Our aim is to find the pressure at which MoSe2O9 (Cmmm) has a lattice parameter b of 12.27 Å, within 0.01 Å. To this end we carry out a series of PET-MAD-S 1.6 calculations in UPET 0.3.1. Here the choice is limited: a run can be performed at 0, 3, 6 and 9 GPa, and at no other setting.

We begin at 9 GPa, where the calculation yields 12.08 Å. To correct a value that is too low, we use the fact that pressure usually shortens the lattice parameters. It points to 3 GPa as the next setting, for which we find 12.20 Å.

Fitting a straight line to the last two points, we expect the target at about -0.5 GPa, so the next run is at 0 GPa, the nearest available setting. It yields 12.27 Å. Since this is within the tolerance of the target, the search ends at this point.

The table below collects all of the runs just described, listed in the order in which they were carried out.

| pressure (GPa) | b (Å) |
|---|---|
| 9 | 12.08 |
| 3 | 12.20 |
| 0 | 12.27 |